We seek the thickness of a hydrogen-capped film with (10-10) faces at which SiGe3 (P6_3mc) has a band gap of 1.754 eV (tolerance 0.050 eV). The band gap is calculated with PBE, using VASP 6.6.1. Structural relaxation had been carried out beforehand with PBEsol. The available settings are 3.4, 6.9, 10.3 and 13.7 Å. Runs cannot be performed anywhere else.

At 6.9 Å the result is 1.064 eV. The result is too low. To find the direction a second run is needed: at 10.3 Å it gives 0.785 eV.

Reversing direction, at 3.4 Å the result is 1.721 eV. The result agrees with the target of 1.754 eV within the tolerance, so no further runs are needed.